Screening crystals of four elements by density

We look among 14 crystals of four elements for one whose density is 5.24 g/cm³, to within 0.20 g/cm³. Each candidate is calculated separately with revPBE in SIESTA.

The mean atomic mass is known for all candidates. Here it is:

| candidate | mean atomic mass (u) |
|---|---|
| YAl2InN4 (Pmmm) | 39.2 |
| ZrSi4GeN8 (Pm) | 27.7 |
| Na2Li2SeS3 (P3m1) | 29.4 |
| Al3In3Co2Cu2 (Pm) | 67.0 |
| Mg2Zn2TeSe3 (Cm) | 68.0 |
| ZnBeCd2Se4 (Pm) | 76.9 |
| SrCaTi2O6 (P4/mmm) | 31.9 |
| TaWSiN (Pmm2) | 101.7 |
| Zn3Cd2Te3Se2 (Cm) | 96.2 |
| Zr2Nb2MoC5 (R-3m) | 52.4 |
| SrCuOF (P4/nmm) | 46.5 |
| Ba2HfTiO6 (Fm-3m) | 59.7 |
| ZrHf3Si2Ge2 (Pm) | 103.5 |
| Ta3V2CrC6 (P-6) | 64.1 |

For crystals of four elements, earlier results point one way: a higher mean atomic mass mostly comes with a higher density. The choice of candidate follows this. First candidate: Mg2Zn2TeSe3. Its density comes out at 3.97 g/cm³. The value falls short. A higher mean atomic mass should help, so ZnBeCd2Se4, at 76.9 u. It gives 4.94 g/cm³. Too low. So next a crystal with a higher mean atomic mass: Zn3Cd2Te3Se2, whose mean atomic mass is 96.2 u. It gives 5.29 g/cm³. This crystal meets the condition, and the search ends here.